Runs with PBE in VASP 6.6.1 search for the biaxial strain in the (100) plane that brings the volume per atom of Ni3Ru7 (Amm2) to 12.72 Å³, within 0.03 Å³. The available settings are -1.6, -0.8, 0, +0.8 and +1.6 %, and nothing in between can be run.

Run one: 0 %, giving 13.00 Å³.

So far the result is too high, and stretching a crystal usually gives it more volume. That points to −1.6 %, which gives 12.70 Å³.

This lies within the tolerance. Done in two runs.